The question here is at which biaxial strain in the (001) plane the band gap of ZnCd3Se3S (Pm) reaches 1.47 eV, within 0.01 eV. We answer it with calculations using GLLB-SC in GPAW. The atomic positions and cell shapes were taken from a prior relaxation with PBE. Keep in mind that runs exist for 0, +0.8, +1.6 and +2.4 % only.

A first calculation at 0 % yields 1.53 eV.

With the first run at the edge of the range and its value too high, there is just one direction left. We continue with +1.6 % and obtain 1.38 eV.

A straight line through the two latest points meets the target at roughly +0.64 %, so the next run is at the nearest available setting, +0.8 %. It yields 1.47 eV.

Since this is within the tolerance, the search is complete.

Here are all the runs from this section, in the order they were made.

| strain (%) | band gap (eV) |
|---|---|
| 0 | 1.53 |
| 1.6 | 1.38 |
| 0.8 | 1.47 |